The question for this part of the work was at what pressure the change in volume per atom of Sb (R-3m) comes to −2.2 %, within 0.3 %. We answered it with PBEsol calculations in Quantum ESPRESSO 7.5. Our runs are restricted to 1, 2, 3 and 4 GPa, which means any answer must come from among these points.

The search opened with a run at 4 GPa, which gave −7.2 %. After the first run, made at an extreme of the range, came out too low, the direction of the search was fixed, and the following run at 2 GPa produced −3.9 %. The last two runs, joined by a straight line, point to about 1.0 GPa. At 1 GPa, the nearest setting we could use, the calculation gave −2.1 %. That is close enough to the target of −2.2 %, and no further runs were needed.

The table below lists all runs described so far, in the order in which they were made.

```
pressure (GPa)	change in volume (%)
4	-7.2
2	-3.9
1	-2.1
```